Which of 11 crystals of two elements has a mean nearest-neighbour distance of 2.3608 Å, to within 0.0400 Å? The mean nearest-neighbour distance is obtained candidate by candidate from PET-MAD-S 1.6+D3(BJ) calculations in UPET 0.3.1.

Already known for all candidates is the mean atomic mass, shown in the table below.

| candidate | structure | mean atomic mass (u) |
|---|---|---|
| PbI2 | P6_3mc | 154 |
| HgSe | P3_221 | 140 |
| ZnS | P6_3/mmc | 49 |
| SrCl2 | fluorite | 53 |
| NaBr | rock salt | 51 |
| AlH3 | R-3c | 8 |
| WO2 | P6_3/mmc | 72 |
| MoSn2 | P6_222 | 111 |
| GaAs | wurtzite | 72 |
| In2O3 | C2/m | 56 |
| InSe | C2/m | 97 |

Among crystals of two elements, a higher mean atomic mass has in earlier results mostly gone together with a larger mean nearest-neighbour distance, and the selection follows this relation.

The initial calculation, for NaBr, yields 2.9450 Å.

Since the result is too high, AlH3 is chosen next for its lower mean atomic mass (8 u). Its calculation yields 1.7003 Å.

The value lies below the target. The search therefore moves to ZnS, with a higher mean atomic mass of 49 u, and obtains 2.2355 Å.

The search ended without a match. The results so far and the rule that guided the search place the wanted crystal at a mean atomic mass between 49 u and 51 u, but none of the untried candidates lies in that range. The closest result was that of ZnS, at 2.2355 Å.